# Selecting one of the crystals that contain sulfur by its formation energy

The task is to find, among 11 crystals that contain sulfur, one with a formation energy of -1.2564 eV/atom ± 0.0700 eV/atom. Candidates are calculated one by one with PBEsol in CP2K. The mean atomic mass of each candidate is listed below. These values are already known.

| candidate | structure | mean atomic mass (u) |
|---|---|---|
| InAuS2 | I-42d | 94.0 |
| Ba2CaReS6 | I4/m | 69.3 |
| SnPbTeS | Pmmn | 121.4 |
| Sc3SN2 | Immm | 32.5 |
| Hg2SeS | P3m1 | 128.1 |
| RbYS2 | R-3m | 59.6 |
| Zr3HfS8 | Cmmm | 59.1 |
| HfTiSe2S2 | C2 | 74.7 |
| Y8Te3SO8 | P4/mmm | 62.7 |
| Pb4SeS3 | Pmmm | 125.5 |
| Al2GaInS6 | P-3m1 | 43.1 |

In crystals that contain sulfur, mean atomic mass and formation energy mostly rise together, according to earlier results. So a higher mean atomic mass points to a higher formation energy. This guides the choice. First comes RbYS2, with a formation energy of -1.9592 eV/atom. That is too low. The next candidate has a higher mean atomic mass. It is InAuS2, at 94.0 u, and it gives -0.3107 eV/atom. A straight line through the last two results reaches the target at a mean atomic mass near 74.3 u. The closest candidate still left is HfTiSe2S2 (74.7 u), which gives -1.0103 eV/atom. A linear estimate from the last two results gives a mean atomic mass of about 67.9 u. The nearest remaining candidate is Ba2CaReS6, with 69.3 u. Its result is -1.2916 eV/atom. This crystal matches the target. The search ends after four runs.